### Identification of a crystal with a specified effective hole mass among crystals that contain germanium

This section describes a search among 10 crystals that contain germanium for an effective hole mass of 1.62 mₑ, with a tolerance of 0.05 mₑ. Calculations are performed with PBE+D3(BJ) in CP2K 2026.2, one candidate at a time. The following table lists the minimum direct gap of every candidate, as known from earlier calculations.

| candidate | minimum direct gap (eV) |
|---|---|
| GeS2 (P3_221) | 1.834 |
| Li2CdGeO4 (C2/m) | 2.062 |
| Cs3LiGe4 (Pnma) | 1.042 |
| GeSbSe (Pnna) | 0.835 |
| Li2GePbS4 (I-4) | 1.611 |
| Si3Ge2SnN8 (Pm) | 2.673 |
| GeSnS4 (P2/m) | 0.941 |
| GeSe2 (P3_221) | 1.056 |
| Li2GePbSe4 (I-4) | 1.056 |
| MgGeAs2 (I-42d) | 0.625 |

Earlier results for crystals that contain germanium show that those with a larger minimum direct gap mostly have a larger effective hole mass. This is used to guide the choice of candidates.

The first candidate is GeSnS4, for which an effective hole mass of 0.76 mₑ is obtained. The last result falls short of the target. A candidate with a larger minimum direct gap is therefore calculated: Li2CdGeO4 (2.062 eV), which yields 1.47 mₑ. This result is below the target, so a crystal with a larger minimum direct gap is taken next: Si3Ge2SnN8, whose minimum direct gap is 2.673 eV. It gives 1.87 mₑ. The search was concluded without a match after three runs. Based on the results obtained and the rule used to guide the search, the sought crystal is expected to have a minimum direct gap between 2.062 eV and 2.673 eV, but none of the untried candidates falls within this range. The closest result was obtained for Li2CdGeO4, with 1.47 mₑ.